Using the unnamed code with PBE, we look for the thickness of a film with (100) faces at which the minimum direct gap of ZrSO (P4/nmm) comes to 1.296 eV, to within 0.060 eV. At settings other than 3.6, 9, 14.4 and 19.9 Å, no runs can be done.

With 19.9 Å as the starting point, the value is 1.090 eV. A first run at the outermost setting fell short, giving a value that was too low. Settings on the opposite side are all that remain. At 9 Å, the result is 1.597 eV. Since 9 Å and 19.9 Å bracket the target, 14.4 Å is tried next and yields 1.288 eV. This falls within the tolerance, so the search for 1.296 eV ends with three runs.

The table gives every run in order of execution.

| thickness (Å) | minimum direct gap (eV) |
|---|---|
| 19.9 | 1.090 |
| 9 | 1.597 |
| 14.4 | 1.288 |